The question addressed was which of 11 crystals of space group I4/mmm attains a minimum direct gap of 0.9 eV, within 0.1 eV. The minimum direct gap was calculated successively for single candidates, using G0W0@PBE with VASP. The crystal structures had been relaxed beforehand with r2SCAN. The table below gives the previously known mean atomic mass of each candidate.

| candidate | mean atomic mass (u) |
|---|---|
| BaO2 | 56.44 |
| CaC2 | 21.37 |
| La2MgO4 | 52.30 |
| Nb2O5 | 37.97 |
| Sr2ZrO4 | 47.21 |
| Mg4CBr4 | 47.65 |
| SrO2 | 39.87 |
| SrCu2S2 | 55.77 |
| Sr2TiO4 | 41.01 |
| SrC2 | 37.21 |
| BaCu2S2 | 65.71 |

Among crystals of space group I4/mmm, a higher mean atomic mass has mostly been found together with a smaller minimum direct gap in earlier results. The choice of the next candidate is guided by this. For CaC2, calculated first, the result was 4.3 eV. A result above the target was obtained, so Mg4CBr4 was selected, having a higher mean atomic mass of 47.65 u. The calculation gave 1.6 eV. A linear estimate from the last two results indicated a mean atomic mass of about 54.46 u. The nearest remaining candidate, SrCu2S2 (55.77 u), yielded 1.7 eV. Contrary to the rule of thumb, the result for SrCu2S2 departed from the target. The mean atomic mass alone is thus insufficient as a guide, and the search was continued. Since the last result was too high, a candidate with a higher mean atomic mass was taken. For BaCu2S2 (65.71 u), 0.9 eV was obtained. The target of 0.9 eV is thus met within the tolerance, and the search is concluded after four runs.